For TiO2 (rutile), we search for the biaxial strain in the (001) plane that yields a density of 4.23 g/cm³, allowing a deviation of 0.01 g/cm³. Each trial is a calculation with WC in SIESTA. The settings available for the runs are limited to 0, +0.75, +1.5 and +2.25 %.

A first calculation at 0 % returns 4.27 g/cm³.

The result up to this point is too high. It is known that stretching a crystal usually lowers its density, so the setting has to be shifted accordingly, and with +0.75 % the calculation gives 4.23 g/cm³. With this result inside the tolerance, the search stops, having taken two runs in total.